**How the biaxial strain in the (0001) plane sets the in-plane stress of GaIn4As2P3 (R3m)**

The question here is at which biaxial strain in the (0001) plane the in-plane stress of GaIn4As2P3 (R3m) comes to -3.2 GPa, to within 0.3 GPa. Calculations with PET-MAD-S 1.6 in UPET are used to find it. Calculations can be run only at the settings -2.4, -1.2, +1.2 and +2.4 %.

We start with +1.2 % and obtain 1.5 GPa. The result is too high. Physics helps with the next choice here: more stretching needs more tensile stress. Following this, we move to -1.2 %, which gives -1.6 GPa. If we draw a straight line through the last two results, it meets the target near -2.4 %. We therefore run at -2.4 %, the closest available setting, and obtain -3.3 GPa. Since this falls within the tolerance, the search ends after three runs.